From a set of 9 crystals that contain scandium, a crystal with a transverse speed of sound of 3.600 km/s, allowing a deviation of 0.080 km/s, is to be found. Each candidate is calculated individually in MACE 0.3.16 at the MACE-MPA-0+D3(BJ) level.

For all candidates, the mean atomic mass is available in advance, as listed below.

\begin{tabular}{lrr}
\hline
candidate & structure & mean atomic mass (u) \\
\hline
ScAlO3 & C2/m & 24 \\
Sc7AlN8 & Fmm2 & 28 \\
YSc2Al2N5 & R3m & 30 \\
ScAl5N6 & R32 & 22 \\
ScZn2Al2InO8 & C2/m & 34 \\
Sc2TaNbO8 & Cm & 41 \\
ScInCdO4 & R3m & 48 \\
YSc2AlO6 & R3 & 30 \\
Sc3GaN4 & Cmmm & 33 \\
\hline
\end{tabular}

The choice of candidates is guided by earlier results for crystals that contain scandium, in which a higher mean atomic mass mostly goes with a lower transverse speed of sound.

1. A first calculation is made for Sc3GaN4, yielding 5.227 km/s.
2. This result is above the target, so a crystal with a higher mean atomic mass is taken next: ScInCdO4, whose mean atomic mass is 48 u. It gives 2.388 km/s.
3. Drawing a straight line through the last two points, the target should sit near a mean atomic mass of 42 u. Sc2TaNbO8 is nearest among those left, with 41 u, and comes out at 3.275 km/s.
4. This result is below the target, so a crystal with a lower mean atomic mass is taken next: ScZn2Al2InO8, whose mean atomic mass is 34 u. It gives 3.883 km/s.

The search was ended at this stage. According to the guiding rule and the values computed so far, a mean atomic mass between 34 u and 41 u would be required. None of the untried candidates has a mean atomic mass in that range. The closest value, 3.883 km/s, was obtained for ScZn2Al2InO8.